Which of 12 crystals that contain strontium has a mean nearest-neighbour distance of 2.0594 Å, within 0.0400 Å? We calculate the mean nearest-neighbour distance for one candidate at a time with PET-OMat-S+D3(BJ) in UPET 0.3.1.

Known mean atomic mass of each candidate:

| candidate | structure | mean atomic mass (u) |
|---|---|---|
| Sr2PI | R-3m | 83 |
| SrTiO3 | R3m | 37 |
| Sr2NiWO6 | Fm-3m | 51 |
| Sr2Al3InS8 | Pm | 45 |
| Sr3P2 | P-3m1 | 65 |
| Sr3BiAs | Pm-3m | 109 |
| SrZnO2 | Pnma | 46 |
| Sr2CeSnO6 | P4/mmm | 53 |
| BaSrZrHfO6 | Pmmm | 59 |
| SrV2P4O14 | P-1 | 26 |
| CsSrICl2 | P4mm | 84 |
| Sr2TaInO6 | C2/m | 57 |

Earlier results for crystals that contain strontium show that those with a higher mean atomic mass mostly have a larger mean nearest-neighbour distance. This guides the choice. Candidate 1 is BaSrZrHfO6, with a result of 2.2474 Å. Above the target, so we move to a lower mean atomic mass. Sr2NiWO6 has 51 u and gives 2.1210 Å. A linear estimate from the last two results gives a mean atomic mass of about 47 u. The closest remaining candidate is SrZnO2, at 46 u. The result is 2.1211 Å. SrZnO2 goes the wrong way. The mean atomic mass alone does not decide the result. We continue. Since the value is too high, a crystal with a lower mean atomic mass comes next. That is SrTiO3, at 37 u, and it yields 2.0735 Å. This crystal meets the target of 2.0594 Å. The search ends here.